We screen 8 crystals of space group P-62m for a density of 7.021 g/cm³, within 0.200 g/cm³, calculating one candidate after another with mBEEF in VASP 6.6.1.

Known values of the mean atomic mass for the candidates:

| candidate | mean atomic mass (u) |
|---|---|
| W6P5N | 106.0 |
| ZrTiSi | 55.7 |
| Sn | 118.7 |
| TiNbSi | 56.3 |
| HfTiSi | 84.8 |
| BaSr5O6 | 56.0 |
| TiTaSi | 85.6 |
| Al | 27.0 |

Among crystals of space group P-62m, a higher mean atomic mass has mostly gone with a higher density in earlier results. The search uses this as a guide.

We start with Al, which gives 2.722 g/cm³.

Too low, so we move to a higher mean atomic mass: TiNbSi, with 56.3 u, gives 5.985 g/cm³.

Since the value falls short of the target, HfTiSi follows, with a higher mean atomic mass (84.8 u) and a result of 8.393 g/cm³.

The search closes without a hit. Its rule and the data so far call for a mean atomic mass in the range 56.3 u to 84.8 u to reach 7.021 g/cm³. No untried candidate lies in that range. The best result, from three runs, was 5.985 g/cm³ for TiNbSi.